Search among crystals of space group C2 that contain oxygen for a crystal with a set Young's modulus

It is to be found which of 13 crystals of space group C2 that contain oxygen reaches a Young's modulus of 54 GPa to within 6 GPa. For this, MACE-MPA-0 calculations in MACE are run on one candidate at a time.

Below, the candidates are listed together with their volume per atom, known from earlier calculations.

| candidate | volume per atom (Å³) |
|---|---|
| Zr2HfTiSi4O16 | 9.887 |
| HfWO5 | 12.639 |
| Mg3ZnHg2O6 | 14.051 |
| HfCdSi2O7 | 12.611 |
| Y3Ta2Al3O14 | 14.153 |
| ScB3O6 | 11.938 |
| YScTa2O8 | 12.002 |
| Si3SeO8 | 15.085 |
| Al3AsP2O12 | 14.255 |
| Mg2ZnCdW4O16 | 12.002 |
| ScAlSi2O7 | 10.758 |
| SrCdAg4O4 | 19.183 |
| LuTaO4 | 12.758 |

For crystals of space group C2 that contain oxygen, it is known from earlier results that a larger volume per atom mostly goes with a lower Young's modulus. Candidates are chosen with this in mind.

A first calculation was made for ScAlSi2O7, giving 193 GPa.

That is too high, so the next candidate should have a larger volume per atom: Si3SeO8, with a volume per atom of 15.085 Å³. It gives 67 GPa.

Since the result was too high, SrCdAg4O4 was chosen next for its larger volume per atom of 19.183 Å³. A value of 22 GPa was obtained.

At this stage the search is considered complete, with no crystal found. The results so far, read together with the search rule, point to a volume per atom between 15.085 Å³ and 19.183 Å³. No untried candidate is located in that range. Of all the results, the one for Si3SeO8 came closest, at 67 GPa. The total effort amounted to three runs.